The task is to find the pressure at which the mean nearest-neighbour distance of TiAu (CsCl type) reaches 2.8442 Å, within 0.0020 Å. EAM calculations in LAMMPS provide the answer. We can run calculations only at 0, 2.5, 5 and 7.5 GPa.

A first calculation at 0 GPa returns 2.8632 Å.

The current result is too high, and pressure usually brings the atoms closer together. The search therefore tries 5 GPa next and obtains 2.8292 Å.

A linear estimate from the last two results points to roughly 2.8 GPa, so the next run goes to 2.5 GPa, the closest available setting, and returns 2.8456 Å.

The run at 2.5 GPa returns 2.8456 Å, which meets the target of 2.8442 Å. We stop after three runs.